Locating the pressure at which SiC (P6_3mc) attains a given density

This section reports on a search for the pressure at which SiC (P6_3mc) attains a density of 3.265 g/cm³, with a tolerance of 0.005 g/cm³. All runs use r2SCAN in VASP. Runs are possible at 0, 2, 4 and 6 GPa and at no other settings.

The initial run was made at 0 GPa and produced 3.227 g/cm³.

It is established that pressure raises the density. Given that the value so far is too low, the next setting to examine is 4 GPa, and its result is 3.282 g/cm³.

On a straight-line estimate through the last two results, the target lies at about 2.8 GPa. The next run was therefore made at 2 GPa, the nearest possible setting, and gave 3.255 g/cm³.

Between the neighbouring settings 2 GPa and 4 GPa the result passes the target of 3.265 g/cm³, yet neither setting lies within the tolerance. The nearest result is that of 2 GPa, namely 3.255 g/cm³. Interpolating linearly, the target would be reached at roughly 2.7 GPa.